### Worked solution: a target ionisation energy among films that contain bromine

The task is to pick from 12 films that contain bromine one whose ionisation energy is 7.51 eV, to within 0.09 eV. I run HSEsol calculations in VASP 6.6.1 for one candidate after another. I did not relax the structures again, as this had been done beforehand with PBEsol. From earlier calculations, the candidates have the following band gaps.

```
candidate         crystal structure                               film  band gap (eV)
Ca2BrF3(010)                      –             7 Å, Br at the surface            6.5
Sc2BiSeBrO3(101)                  –             7 Å, Se at the surface            3.5
Na2Ag5Br7(110)                    –            14 Å, Na at the surface            2.5
KBrO3(11-20)                    R3m                             14.8 Å            5.3
Na4H2BrCl(11-20)                  –             7 Å, Br at the surface            4.3
LiCrPBr(11-20)                 P3m1                              7.0 Å            0.9
Sc2BiBrO4(101)               P4/mmm                             10.8 Å            3.8
Ge4Br(111)                        –  13 Å, H-capped, Br at the surface            0.8
Sc2BiSBrO3(101)                   –              7 Å, S at the surface            3.9
Rb2Ag5Br7(110)                    –            14 Å, Rb at the surface            1.8
AgBr(110)                         –            14 Å, Ag at the surface            1.9
LiCuBr2(100)                 Pmn2_1                              8.0 Å            3.7
```

In earlier results for films that contain bromine, the ionisation energy is mostly higher when the band gap is larger. This tells me which candidate to try.

My first choice is Na4H2BrCl(11-20), which gives 5.78 eV. The value is too low, so the next candidate is Ca2BrF3(010), with a larger band gap of 6.5 eV. It yields 8.43 eV. I draw a straight line through the last two results. It meets the target at a band gap near 5.7 eV, so I take KBrO3(11-20), with 5.3 eV, and get 7.54 eV. With this I have found the crystal for the target of 7.51 eV after three runs.